Candidates for a target minimum direct gap among crystals that contain phosphorus

Objective: identify which of 13 crystals that contain phosphorus has a minimum direct gap of 2.78 eV, within 0.10 eV. The minimum direct gap is calculated with HSE03 in VASP, one candidate at a time. Before these calculations, all structures had been relaxed with PBE.

The candidates and their known mean atomic mass values are as follows.

| candidate | mean atomic mass (u) |
|---|---|
| Al3SbAsP (Imm2) | 51 |
| Al3AsP2 (P3m1) | 36 |
| Al2AsP (R3m) | 40 |
| GaInAsP (Pmm2) | 73 |
| Cd4PTe2Br (Pmm2) | 102 |
| AlGa2SbP2 (P3m1) | 58 |
| K3PSe2S2 (Fmm2) | 46 |
| In3SbP2 (I-4m2) | 88 |
| Ga8SbP7 (Cm) | 56 |
| Al5As3P2 (R3m) | 42 |
| Al5As2P3 (R3m) | 38 |
| In3AsP2 (I-4m2) | 80 |
| B2PN (P-4m2) | 17 |

Within crystals that contain phosphorus, earlier results link a higher mean atomic mass to a smaller minimum direct gap in most cases. The selection relies on this.

Starting with Al5As3P2, the calculated minimum direct gap is 2.67 eV. To raise the value, a crystal with a lower mean atomic mass is taken: Al2AsP, at 40 u. Its result is 2.71 eV. This crystal meets the target of 2.78 eV within tolerance. The search ends after two runs.